## Which of the crystals of space group C2/m that contain oxygen has the minimum direct gap we want

We have 12 crystals of space group C2/m that contain oxygen and want the one whose minimum direct gap is 3.916 eV, within 0.100 eV. Each candidate gets its own LDA calculation in CP2K 2026.2, one after another. The crystal structures were relaxed beforehand with PBE, and these calculations start from those structures.

Here is the mean atomic mass for each candidate, known before we start:

```
candidate	mean atomic mass (u)
MgZnO2	30.42
MgGeO3	28.99
Sc2Si2O7	23.46
LaInCu2O4	55.60
Ga2O3	37.49
GaInO3	46.51
Zn2P2O7	27.70
ZnSnO3	46.42
ScAlO3	23.99
MgTiO3	24.03
Si3SnO8	27.58
V2Zn2O7	31.33
```

Earlier results for crystals of space group C2/m that contain oxygen show that a higher mean atomic mass mostly goes with a smaller minimum direct gap, and we use that to pick the next candidate.

Our first pick is LaInCu2O4. It comes out at 0.976 eV. Since that is too low, MgZnO2, with a lower mean atomic mass of 30.42 u, is next. Result: 2.020 eV. We're below the target, so we pick ScAlO3, whose mean atomic mass of 23.99 u is lower. That gives 3.914 eV. So this is the crystal we were looking for.